Crystals of three elements: looking for a chosen formation energy

Which of 16 crystals of three elements has a formation energy of −1.24 eV/atom, within 0.10 eV/atom? We calculate the formation energy one candidate at a time with SevenNet-l3i5+D3(BJ) in SevenNet 0.13.0.

From earlier calculations, the mean nearest-neighbour distance is already known for every candidate:

| candidate | structure | mean nearest-neighbour distance (Å) |
|---|---|---|
| SnSiO4 | P2 | 1.726 |
| Zn2CdO3 | Imm2 | 2.023 |
| HfSiO4 | F-43m | 1.681 |
| ZrHfO4 | Cmmm | 2.094 |
| CdHg5S6 | Pm | 2.559 |
| ZnI2O6 | P3 | 1.873 |
| ScAgS2 | R3m | 2.492 |
| Zr2N2O | I4/mmm | 2.054 |
| RbTlO | P4/nmm | 2.375 |
| MgTiO3 | P4mm | 1.885 |
| HfSnO4 | P2_1/c | 2.075 |
| Y3InN4 | R-3m | 2.406 |
| Al4SbAs3 | P3m1 | 2.487 |
| Mg2AsI | R3m | 2.569 |
| KNa3Se2 | P-4m2 | 2.990 |
| RbKO | P4/nmm | 2.573 |

For crystals of three elements, earlier calculations suggest that the mean nearest-neighbour distance and the formation energy tend to rise together: a larger mean nearest-neighbour distance mostly means a higher formation energy. That guides which candidate to try. Our first calculation is for ZrHfO4 and gives −3.46 eV/atom. That is too low, so a crystal with a larger mean nearest-neighbour distance is next: KNa3Se2, whose mean nearest-neighbour distance is 2.990 Å. It gives −1.08 eV/atom. The value lies above the target, and RbKO, whose mean nearest-neighbour distance of 2.573 Å is smaller, is tried next. The result is −1.03 eV/atom. The result for RbKO moved away from the target, against the rule of thumb, so the mean nearest-neighbour distance is clearly not all that counts. We carry on with the search. Being too high, this points towards a smaller mean nearest-neighbour distance. The candidate ScAgS2, with a mean nearest-neighbour distance of 2.492 Å, gives −1.33 eV/atom. This crystal meets the requirement, which finishes the search after four runs.